Which of 9 crystals of space group Pmmm has a shear modulus of 47.4 GPa, within 2.0 GPa? To find out, I calculated the shear modulus of the candidates one at a time with MACE-MPA-0 in MACE 0.3.16.

For each candidate, the mean nearest-neighbour distance has been calculated previously and is given in the following table.

```
candidate    mean nearest-neighbour distance (Å)
BaZrNbPbO6                                  2.25
HfTiSiSnO8                                  1.95
Lu2CoPtC2                                   2.06
Fe3Ni5PdPt3                                 2.56
BaSrTiMnO6                                  2.13
Al7Ag                                       2.84
AuPd3Pt                                     2.80
CoNiCu2                                     2.49
MnFePd5Pt                                   2.75
```

The search was guided by a trend seen in earlier results for crystals of space group Pmmm, namely that a larger mean nearest-neighbour distance mostly comes with a lower shear modulus.

Starting with Al7Ag, I obtained a shear modulus of 23.8 GPa. To bring the value up, the next crystal needed a smaller mean nearest-neighbour distance. I took CoNiCu2, with 2.49 Å, and the result was 68.3 GPa. Joining the last two results by a straight line suggests a mean nearest-neighbour distance of about 2.65 Å. I took Fe3Ni5PdPt3 (2.56 Å), the nearest of those left, and obtained 87.8 GPa. Contrary to the rule of thumb, Fe3Ni5PdPt3 moved the result away from the target. The mean nearest-neighbour distance clearly does not decide the matter alone, and the search went on. To bring the value down, the next crystal needed a larger mean nearest-neighbour distance. I took AuPd3Pt, with 2.80 Å, and the result was 48.1 GPa. That result identifies the crystal I was looking for, and no further candidates were examined.